The aim is to find, among 13 crystals that contain tin, one with a Young's modulus of 58.0 GPa, to within 7.0 GPa. The Young's modulus is calculated with SevenNet-l3i5 in SevenNet, one candidate at a time.

Earlier calculations supply the mean nearest-neighbour distance for the candidates, tabulated here.

```
candidate   structure  mean nearest-neighbour distance (Å)
Ba3Ru2SnO9       Cmmm                                 2.21
SiGe2SnO8        Immm                                 1.86
Ba3HfSn2O9      P-3m1                                 2.26
Cu5AgSn2         Amm2                                 2.67
SiGe2Sn3N8         C2                                 1.86
Cd2GeSnO6          R3                                 2.01
V2SnC        P6_3/mmc                                 2.27
Ni4SiSn         P-6m2                                 2.39
ZrHf2SnO8        Cmmm                                 2.10
Sr2TaSnO6        C2/m                                 2.14
HfGe2SnO8         I-4                                 1.85
MgHgGeSnO6         R3                                 2.01
MgSnAs2           R3m                                 2.61
```

Earlier results suggest that, within crystals that contain tin, the Young's modulus is mostly lower where the mean nearest-neighbour distance is larger. This informs the next choice. First comes ZrHf2SnO8. Its Young's modulus is 232.1 GPa. As the value is above the target, Cu5AgSn2 is chosen next for its larger mean nearest-neighbour distance of 2.67 Å. It yields 54.7 GPa. The search ends with this crystal, which meets the target after two runs.